Zn3HgTe2Se2 (P3m1): setting the strain normal to the plane by changing the biaxial strain in the (0001) plane

For Zn3HgTe2Se2 (P3m1), the biaxial strain in the (0001) plane is changed until the strain normal to the plane is −0.988 %, within 0.200 %. All runs are done with PBE in VASP. Only the values -3, -1.5, +1.5 and +3 % can be sampled in the calculations.

At +3 %, the first run gives −1.773 %. The value so far is too low. We know that a crystal that is stretched in a plane usually gets thinner across it. The next run therefore used +1.5 %. It gave −0.896 %. This result lies close enough to the target of −0.988 %. The search stops after two runs.